Let's search 12 crystals of three elements for one whose minimum direct gap comes to 8.7 eV, within 0.2 eV, calculating one candidate at a time with r2SCAN in GPAW 26.7.0. Just so it's clear where the structures come from, they had been relaxed with PBEsol beforehand, not with the method used for these values.

Each candidate comes with a known mean atomic mass:

| candidate | mean atomic mass (u) |
|---|---|
| ScGa2N3 (P3m1) | 37.7 |
| YNbO4 (P2/c) | 41.0 |
| MgSnSe2 (R-3m) | 75.2 |
| Ga3In2As5 (C2) | 81.3 |
| AlGa7P8 (P3m1) | 47.7 |
| LiCuI2 (Pmn2_1) | 81.1 |
| LiCdF3 (cubic perovskite) | 35.3 |
| LiScO2 (I4_1/amd) | 21.0 |
| In2AsP (R3m) | 83.9 |
| Al3As2P (Imm2) | 43.6 |
| InAgSe2 (I-42d) | 95.2 |
| NaLi2F3 (P2/m) | 15.6 |

So for crystals of three elements, earlier results say the mean atomic mass and the minimum direct gap mostly move in opposite directions. A higher mean atomic mass tends to mean a smaller minimum direct gap, and we pick on that basis. The first candidate is ScGa2N3, and it gives 2.6 eV. Below the target. Next is NaLi2F3, whose mean atomic mass is lower at 15.6 u, giving 8.6 eV. So the search is over, since this crystal is the one being looked for.